Target: a density of 6.1 g/cm³, within 0.4 g/cm³. The candidates are 9 crystals of space group P2_13. We run PBE calculations in VASP, one crystal after another.

For all candidates, the mean atomic mass is known in advance:

| candidate | mean atomic mass (u) |
|---|---|
| FeSi | 42 |
| BeCd | 61 |
| SiO | 22 |
| Sn | 119 |
| MgPt | 110 |
| CuAu | 130 |
| Ge | 73 |
| Na3SbTe3 | 82 |
| WGe | 128 |

The choice is guided by earlier results for crystals of space group P2_13. They show that a higher mean atomic mass mostly comes with a higher density. The first candidate is WGe. Its density comes out as 13.6 g/cm³. The result is above the target. The next candidate should have a lower mean atomic mass. We take BeCd, whose mean atomic mass is 61 u, and get 6.6 g/cm³. This is too high. So we pick a crystal with a lower mean atomic mass: FeSi, at 42 u. It gives 6.3 g/cm³. The result is close enough to the target. So this crystal is the one we wanted.